Finding the pressure that gives HfTa3Si4 (Pmmm) the density we want

The question here is at which pressure the density of HfTa3Si4 (Pmmm) reaches 12.061 g/cm³, within 0.060 g/cm³. We'll answer it with PET-OMAD-S calculations in UPET. We can only run it at 0, 5, 10 and 20 GPa, so those are the settings to pick from.

The first run, at 0 GPa, gives 10.929 g/cm³. So far the result is too low. The physics helps here: pressure raises the density. Following that, we pick 10 GPa, which comes out at 11.542 g/cm³.

The linear estimate from the last two runs puts the target at about 18.5 GPa. At 20 GPa, the nearest option, we get 12.080 g/cm³. This is close enough to 12.061 g/cm³, within the tolerance, so the search is done after three runs.

Here is the whole sequence of runs, first to last.

| pressure (GPa) | density (g/cm³) |
|---|---|
| 0 | 10.929 |
| 10 | 11.542 |
| 20 | 12.080 |